My target is a density of 6.43 g/cm³ for In2O3 (R-3c), with a tolerance of 0.04 g/cm³. I vary the share of In replaced by Ga and calculate each setting with PBEsol in ABINIT. My runs are restricted to 0, 25, 50, 75 and 100 %.

My first calculation was at 75 %. The result is 6.71 g/cm³. The value is too high so far. With only one point the direction is unknown, so next I calculated at 25 % and got 7.10 g/cm³.

Since the result moved away from the target, I reversed direction to 100 %. There the value is 6.42 g/cm³. With 6.42 g/cm³ at 100 %, the target of 6.43 g/cm³ is met. In all I made three runs.